Among 10 crystals with the rock-salt structure, which one has a band gap of 4.3 eV, within 0.2 eV? mBJ calculations in VASP are run for one candidate at a time. The crystal structures come from an earlier relaxation with PBEsol. For every candidate, the mean atomic mass is already known. It is listed below.

```json
[
  {"candidate": "RbH", "mean atomic mass (u)": 43.24},
  {"candidate": "AlN", "mean atomic mass (u)": 20.49},
  {"candidate": "PbS", "mean atomic mass (u)": 119.63},
  {"candidate": "KH", "mean atomic mass (u)": 20.05},
  {"candidate": "LiH", "mean atomic mass (u)": 3.97},
  {"candidate": "LiI", "mean atomic mass (u)": 66.92},
  {"candidate": "ZnO", "mean atomic mass (u)": 40.69},
  {"candidate": "GeTe", "mean atomic mass (u)": 100.11},
  {"candidate": "GaN", "mean atomic mass (u)": 41.87},
  {"candidate": "NaH", "mean atomic mass (u)": 12.00}
]
```

For crystals with the rock-salt structure, earlier results indicate that the band gap is mostly smaller where the mean atomic mass is higher. The search uses this to decide which candidate to try.

The first candidate is NaH. Its band gap is 6.7 eV. Too high. Next is a crystal with a higher mean atomic mass, RbH at 43.24 u. Result: 5.5 eV. A straight line through the last two results puts the target at a mean atomic mass of about 74.48 u. Of the candidates left, LiI comes nearest, with 66.92 u. It gives 5.4 eV. The result is above the target. GeTe has a higher mean atomic mass (100.11 u) and is tried next. It gives 0.1 eV. Status: no match. Expected mean atomic mass range: 66.92 u to 100.11 u, from the results so far and the search rule. Untried candidates in this range: none. Closest result: LiI, with 5.4 eV.